Screening crystals that contain ytterbium for a target bulk modulus

The task in this entry is to find, among 10 crystals that contain ytterbium, one whose bulk modulus is 71.3 GPa within 4.0 GPa. Each candidate is calculated separately with MACE-MPA-0 in MACE 0.3.16.

From earlier calculations, the candidates have the formation energies shown here.

\begin{tabular}{lrr}
\hline
candidate & structure & formation energy (eV/atom) \\
\hline
YbLuAl2O6 & P-3m1 & -3.177 \\
Yb4S3O & Pm-3m & -2.259 \\
RbYb2TlSe2S2 & R3m & -1.224 \\
YbLaTi2O6 & P4/mmm & -3.402 \\
Yb3SnO & Pm-3m & -1.844 \\
YbGdAl2O6 & P-3m1 & -3.079 \\
YbLaAl2O6 & P-3m1 & -3.006 \\
Yb4SO3 & Pm-3m & -2.794 \\
YbScSi2 & Amm2 & -0.629 \\
YbZrSi2 & Amm2 & -0.637 \\
\hline
\end{tabular}

Among crystals that contain ytterbium, a higher formation energy has mostly gone with a lower bulk modulus in earlier results. I let this guide which candidate to try.

1. Beginning with YbLaAl2O6, I get 119.3 GPa.
2. The value exceeds the target. Next comes Yb3SnO, with a higher formation energy of -1.844 eV/atom, and it gives 68.5 GPa.

So this is the crystal the search was meant to find.